Target: a band gap of 1.537 eV for ZnCd3Se3S (Cm), within 0.005 eV. Variable: biaxial strain in the (001) plane. Method: HSE06@PBE in GPAW. Structures: relaxed with PBEsol prior to these calculations. Runs are available only at 0, +1, +2 and +3 %.

Starting at 0 %, the calculation gives 1.550 eV.

Run one sat at the edge of the available settings and came out too high. With one side left to search, +1 % is next. Result: 1.537 eV.

This is within tolerance. The search ends.